For SiGe (zinc blende), we look for the pressure that gives an elastic constant C11 of 169 GPa within 1 GPa, using r2SCAN calculations in VASP 6.6.1. Runs are possible only at 0, 1.5, 3, 4.5 and 6 GPa, and the search therefore stays within this set.

Starting at 3 GPa, we find 162 GPa. We are below the target and do not yet know the direction, so we probe 1.5 GPa. The result is 156 GPa. A straight line through the last two runs reaches the target at about 4.8 GPa. The nearest available setting is 4.5 GPa, and it gives 169 GPa. The result meets the target of 169 GPa within the tolerance, so the search stops here.

The table that follows gives the complete list of runs, ordered as we perform them.

```
pressure (GPa)  C11 (GPa)
3                     162
1.5                   156
4.5                   169
```